The goal is a crystal with an elastic constant C33 of 340.7 GPa, within 10.0 GPa, from among 13 crystals that contain molybdenum. Each candidate is computed separately using PET-OMat-S in UPET.

Values of the formation energy from earlier calculations are given below for all candidates.

| candidate | formation energy (eV/atom) |
|---|---|
| ZrTaW2Mo4 (R-3m) | −0.0768 |
| Ta2W3MoN6 (P3m1) | −0.3456 |
| Pt2IrMo3Si3 (P3m1) | −0.1539 |
| Ta3NbMo4 (P4/mmm) | −0.1581 |
| WMo2N3 (P6_3/mmc) | −0.4186 |
| CrMoC2 (R-3m) | 0.1209 |
| AlCu2Mo (P4/mmm) | −0.0027 |
| HfMoN2 (P312) | −0.9562 |
| TaNb3Mo2C3 (P3m1) | −0.4084 |
| Co4WMo (P-6m2) | 0.0176 |
| Ti3Rh2Mo (P4/mmm) | −0.6009 |
| RuMoSi3Ge (P4mm) | −0.2565 |
| HfFe4Mo (P6_3mc) | −0.1145 |

In earlier results for crystals that contain molybdenum, the formation energy and the elastic constant C33 mostly move in opposite directions: a higher formation energy comes with a lower elastic constant C33. The search uses this. Pt2IrMo3Si3 is calculated first and gives an elastic constant C33 of 284.8 GPa. The value lies below the target. Next comes Ta2W3MoN6, which has a lower formation energy, namely −0.3456 eV/atom, and gives 538.2 GPa. A linear estimate places the target at a formation energy of about −0.1962 eV/atom. Among those not yet calculated, Ta3NbMo4 comes closest with −0.1581 eV/atom. It yields 345.1 GPa. The target was 340.7 GPa. This crystal meets it within the tolerance, so the search stops here.